For TiNbSi3Ge (C2), the strain along [100] under uniaxial stress is varied until the uniaxial stress reaches 0.723 GPa within 0.100 GPa. Each run is a SevenNet-0 calculation in SevenNet. The data set covers -1, -0.5, +0.5 and +1 % and no intermediate settings.

At −1 %, the starting run gives −1.535 GPa.
So far the result is too low, and more stretching needs more tensile stress. This points to −0.5 % as the next setting. It gives −0.746 GPa.
By a linear estimate from the last two runs, the target lies at about +0.43 %. Running at +0.5 %, the nearest available setting, gives 0.700 GPa.
That result is close enough to 0.723 GPa, and the search stops after three runs.